In this search, the setting that changes is the pressure, and the goal is a density of 15.267 g/cm³ for CuAu (P4/mmm), within 0.020 g/cm³. All runs use WC in Quantum ESPRESSO 7.5. The calculations can only be carried out at a fixed set of settings, namely 0, 1.5, 3, 4.5 and 6 GPa.

The first run, at 0 GPa, gives 15.145 g/cm³. With the current result too low, physics offers a clear hint: pressure raises the density. Following that hint, the search moves to 3 GPa, which gives 15.397 g/cm³. Drawing a straight line through the two most recent results points to about 1.5 GPa. We take the closest setting, 1.5 GPa, and get 15.273 g/cm³. That result lies within the tolerance, and the search ends here, after three runs.